Which of 14 crystals that contain silicon reaches a density of 3.886 g/cm³, within 0.200 g/cm³? Each candidate is calculated in turn with PET-OMat-S in UPET 0.3.1. The mean atomic mass of each candidate is already known and is listed below.

```
candidate      structure  mean atomic mass (u)
SiSn                 R3m                  73.4
Ti3Co2PtSi2Ge       Amm2                  65.0
PdWSi              P-62m                 106.1
Al2Co4Si3Ge           Cm                  44.7
TiVSi3Ge            C222                  42.6
TaMoSiC              R3m                  79.2
HfSiS4          I4_1/amd                  55.8
TiTaSiGe            Pmm2                  82.4
ScTaPd2Si2           R3m                  82.5
Si20Ge2SnPb           P1                  43.0
Ni3PtSi4            P4mm                  60.4
Si2SnC            Pmn2_1                  46.7
Si4GeC5              R3m                  24.5
TiPdSi4             R-3m                  44.4
```

Among crystals that contain silicon, a higher mean atomic mass has mostly come with a higher density in earlier results, which guides the selection. Starting with Ti3Co2PtSi2Ge, the result is 7.734 g/cm³. Since the result is too high, Si4GeC5 is taken next, with its lower mean atomic mass of 24.5 u. It gives 3.763 g/cm³. This is the crystal in question, and no further candidates need be examined.